## Finding the biaxial strain in the (001) plane that gives ZnGeN2 (P2_1/c) the wanted minimum direct gap

At which biaxial strain in the (001) plane does the minimum direct gap of ZnGeN2 (P2_1/c) come to 1.519 eV, within 0.007 eV? Calculations with PBEsol in Quantum ESPRESSO answer this. You may choose from -1.5, -0.75, 0, +0.75 and +1.5 %, and no other settings are possible.

We start at 0 % and obtain 1.561 eV. With the result above the target and only one run done, the direction is unclear. A run at −0.75 % gives 1.590 eV. Next, a linear estimate from the last two runs gives about +1.09 %, so the run is made at +0.75 %. It gives 1.522 eV. With this, the result is within the tolerance and we stop after three runs.

The table below lists every run described above, in the order in which they were made.

| strain (%) | minimum direct gap (eV) |
|---|---|
| 0 | 1.561 |
| −0.75 | 1.590 |
| 0.75 | 1.522 |